Our target is a band gap of 2.807 eV, within 0.200 eV, among 12 crystals that contain magnesium. Candidates are calculated one at a time with PBE0@PBE in GPAW 26.7.0. The crystal structures had been relaxed with PBEsol before these calculations. The mean atomic mass of each candidate is already available, as the following table shows.

```
candidate          mean atomic mass (u)
RbMgF3 (P6_3/mmc)                    33
Mg8TeSeS6 (Pm)                       37
MgSnO3 (R32)                         38
MgZrN2 (R-3m)                        36
Mg2SiSnN4 (I-4)                      31
MgZn4CdSe6 (C2)                      73
MgCd2Te3 (Imm2)                     105
MgGa3InCdO8 (R3m)                    42
Mg2TeS (P3m1)                        52
Mg2SiGeN4 (Pc)                       26
MgAl4HgO8 (F-43m)                    33
CaMgO2 (R-3m)                        24
```

Earlier results for crystals that contain magnesium show that those with a higher mean atomic mass mostly have a smaller band gap, and we use this to guide the choice among them.

We begin with RbMgF3, whose band gap comes out at 10.055 eV. To bring the result down, we pick a crystal with a higher mean atomic mass, namely MgCd2Te3 (105 u), and obtain 2.668 eV. This meets the target of 2.807 eV within the tolerance, so the search ends with this crystal.